One of 15 crystals of space group P-4m2 that contain selenium is to be identified whose band gap comes to 0.9 eV, within 0.1 eV. The candidates are calculated in turn with PBEsol in Quantum ESPRESSO.

Known values of the mean atomic mass for the candidates are as follows.

```
candidate    mean atomic mass (u)
Zn3CdSe4                     78.1
Ca4Te3Se                     77.8
MgHgSe2                      95.7
Hg4TeSeS2                   134.1
Mg4Te3Se                     69.9
MgZnSe2                      61.9
YTaSe4                       97.6
Hf2SiGeSe2                  102.6
GaIn2Cu3Se6                  80.3
MgMn3Se4                     63.1
Zn2TeSe                      84.3
Zn4Te3Se                     90.4
HgCdSe2                     117.7
MgCdSe2                      73.7
Cd4Se3S                      89.8
```

The selection relies on a trend found earlier for crystals of space group P-4m2 that contain selenium: a higher mean atomic mass mostly accompanies a smaller band gap. Starting with HgCdSe2, one obtains 0.0 eV. This is too low, so a crystal with a lower mean atomic mass is taken next: YTaSe4, with a mean atomic mass of 97.6 u. It gives 0.0 eV. The value lies below the target. Choosing a lower mean atomic mass, the next candidate is MgCdSe2 at 73.7 u, giving 1.4 eV. The last two results, connected by a straight line, point to a mean atomic mass of about 82.2 u. The next candidate is therefore GaIn2Cu3Se6, whose mean atomic mass of 80.3 u is closest. Its result is 0.0 eV. A linear estimate from the last two results puts the target near a mean atomic mass of 76.1 u. The closest remaining candidate is Ca4Te3Se, with 77.8 u, which yields 2.3 eV. This is too high, so a crystal with a higher mean atomic mass is taken next: Zn3CdSe4, with a mean atomic mass of 78.1 u. It gives 0.9 eV. Since this crystal matches the target of 0.9 eV, the search concludes with it.